# Screening crystals that contain lead for a target elastic constant C11

Which of 9 crystals that contain lead has an elastic constant C11 of 82.4 GPa, within 10.0 GPa? To find out, we calculate the elastic constant C11 for one candidate after another with PBEsol in the unnamed plane-wave code. Below is the formation energy of every candidate as obtained in earlier calculations.

| candidate | formation energy (eV/atom) |
|---|---|
| BaPbO2 (R-3m) | −1.493 |
| La2SnPbO6 (R-3) | −2.420 |
| CaTi2PbO6 (P4mm) | −2.789 |
| CdPbTeSe (R3m) | −0.396 |
| CdPbP2 (I-42d) | 0.113 |
| K4PbP2 (R-3m) | −0.103 |
| TaFePb2O6 (P4/mmm) | −1.807 |
| Ca2PbF6 (P-3m1) | −3.398 |
| ZrAl2PbO6 (P4/mmm) | −2.583 |

The choice is guided by a pattern seen in earlier results for crystals that contain lead: a higher formation energy mostly comes with a lower elastic constant C11.

For TaFePb2O6, the first candidate, the calculation yields 321.6 GPa. The target lies below this value. The next crystal should have a higher formation energy, and CdPbP2, at 0.113 eV/atom, is chosen. Its result is 77.3 GPa. This crystal therefore fulfils the search, which ends after two runs.